Films that contain oxygen screened for a given work function

This page records a search among 13 films that contain oxygen for a work function of 5.33 eV, within 0.10 eV. Each candidate is calculated in turn with PBEsol in the unnamed code.

From earlier calculations, the following values of mean nearest-neighbour distance are available for the candidates:

| candidate | crystal structure | film | mean nearest-neighbour distance (Å) |
|---|---|---|---|
| Zr3O2(10-11) | R-3c | 6.9 Å | 2.151 |
| VO2(100) | P4_2/mnm | 4.5 Å | 1.786 |
| Ti3SeO5(110) | – | 10 Å, Se at the surface | 1.980 |
| AlWO4(010) | P2_1/c | 4.5 Å | 1.809 |
| Ba2IrO4(100) | I4/mmm | 8.0 Å | 2.177 |
| Sr2AlO4(001) | I4/mmm | 18.7 Å | 2.081 |
| SrZrO2(11-20) | R3m | 3.6 Å | 2.137 |
| ZrHfCO(11-20) | R3m | 6.5 Å | 2.162 |
| Cr2CuAg3O4(10-10) | – | 10 Å, Cu at the surface | 2.013 |
| TiTa2NbO8(010) | Imm2 | 6.9 Å | 1.924 |
| Sc6In2O(111) | Fm-3m | 10.3 Å | 2.401 |
| TaVO4(010) | Cmmm | 13.3 Å | 1.946 |
| Nb2VWO8(010) | Cmm2 | 3.4 Å | 1.936 |

Previous calculations on films that contain oxygen mostly show a smaller work function for those with a larger mean nearest-neighbour distance. The search was guided accordingly.

For Cr2CuAg3O4(10-10), the first candidate, a work function of 4.42 eV is calculated. Since the value is too low, a smaller mean nearest-neighbour distance is looked for. AlWO4(010) (1.809 Å) is chosen and gives 4.61 eV. The result is below the target. VO2(100), whose mean nearest-neighbour distance is smaller (1.786 Å), is calculated next, and 5.39 eV is obtained. Since the result lies within the tolerance of the target, the search among the crystals is ended here, after three runs.